The question here is at which strain along [001] under uniaxial stress the transverse strain of Al2GaSb3 (I-4m2) reaches 0.316 %, within 0.030 %. We answer it with PBE calculations in CP2K 2026.2. The available settings are limited to -1, -0.5, +0.5 and +1 %.

Starting at +1 %, the result is -0.298 %. Our current value is too low, and a crystal that is stretched in one direction usually shrinks across it. The search therefore moves to -0.5 %, which gives 0.152 %. The last two runs, joined by a straight line, put the target at roughly -1.05 %. At -1 %, the closest setting to that, the result is 0.309 %. This lies within the tolerance around the target of 0.316 %, and the search stops after three runs.